Calculations with PBEsol in VASP are run on 12 films with (001) faces, one after the other, until one has an electron affinity of 0.957 eV within 0.200 eV.

The following table gives the band gap of every candidate. The values come from earlier calculations.

| candidate | crystal structure | film | band gap (eV) |
|---|---|---|---|
| Zr2N2O(001) | Pnma | 8.4 Å | 1.685 |
| Ti2GeO6(001) | C2 | 11.9 Å | 3.439 |
| PtI2(001) | P2_1/c | 6.8 Å | 0.341 |
| ZrTiO4(001) | P2/c | 12.7 Å | 2.227 |
| MgTi2O5(001) | Cmcm | 10.0 Å | 2.239 |
| ZnSnO3(001) | C2/m | 22.6 Å | 1.679 |
| ZnO(001) | rock salt | 17.1 Å | 0.764 |
| SnO2(001) | – | 8 Å, O at the surface | 0.709 |
| CsCl(001) | rock salt | 6.9 Å | 4.729 |
| Pb3TeSe2(001) | Immm | 19.8 Å | 0.184 |
| Ba2ZrO4(001) | I4/mmm | 20.2 Å | 2.980 |
| HfO2(001) | Pbca | 15.1 Å | 3.314 |

Earlier results for films with (001) faces show that those with a larger band gap mostly have a smaller electron affinity. This guides the choice.

A first calculation on SnO2(001) gives 6.577 eV.

The result exceeds the target. We move to CsCl(001), with a larger band gap of 4.729 eV, and get 1.067 eV.

This meets the target of 0.957 eV. The search ends here.